Find the biaxial strain in the (0001) plane at which Hf2NiPtSn2 (R3m) has an in-plane stress of 3.2 GPa, within 0.4 GPa. The runs use MACE-MPA-0 in MACE. Runs are possible only at -1.5, -0.75, +0.75 and +1.5 %.

The first run, at +0.75 %, gives 1.8 GPa. With the value too low and given that more stretching needs more tensile stress, the search moves to +1.5 %. Result: 3.5 GPa. The result meets the target 3.2 GPa within the tolerance, so no further run is needed. Between the runs, an interpolation puts exactly 3.2 GPa at about +1.368 %.